The aim is to find the biaxial strain in the (0001) plane that brings the density of LaCuO2 (R-3m) to 5.299 g/cm³, with a tolerance of 0.010 g/cm³. Runs were done with PBE in VASP. Apart from -1.5, -0.75, 0, +0.75 and +1.5 %, no settings are accessible to the runs.

At -1.5 %, a value of 5.401 g/cm³ is obtained.

The value so far is too high. Since stretching a crystal usually lowers its density, the next run uses -0.75 %, which gives 5.349 g/cm³.

A linear estimate from the last two runs puts the target at about -0.03 %. The closest setting available, 0 %, was used and gives 5.299 g/cm³.

That lies within the tolerance, and no further runs were needed.